Using PBEsol in VASP, we vary the biaxial strain in the (001) plane for MnF2 (rutile) until its maximum zone-centre phonon frequency without LO shift comes to 453.30 cm⁻¹, within 2.00 cm⁻¹. Runs are possible only at the following settings: 0, +1.2, +2.4 and +3.6 %.

We start at 0 % and obtain 463.62 cm⁻¹. Starting from an extreme setting gave a value that is too high. That leaves settings on one side only, and the next run, with +2.4 %, gives 441.58 cm⁻¹.

A straight line through the two latest results hits the target at about +1.1 %. The closest setting is +1.2 %, with a result of 453.05 cm⁻¹. That is within the tolerance, which ends the search after three runs.